# Pressure and the density of HfCoSi (half-Heusler)

We search for the pressure that brings the density of HfCoSi (half-Heusler) to 10.1 g/cm³ within 0.1 g/cm³, using PBEsol in Quantum ESPRESSO. The available runs cover 0, 3, 6 and 12 GPa and no settings in between.

A first calculation at 0 GPa returns 9.4 g/cm³.

The current result is too low, and pressure raises the density. The search therefore tries 3 GPa next and obtains 9.6 g/cm³.

From the last two runs, a linear estimate gives about 10.5 GPa. The closest setting is 12 GPa, and it gives 10.0 g/cm³.

That meets the target of 10.1 g/cm³ within the tolerance, and the search stops.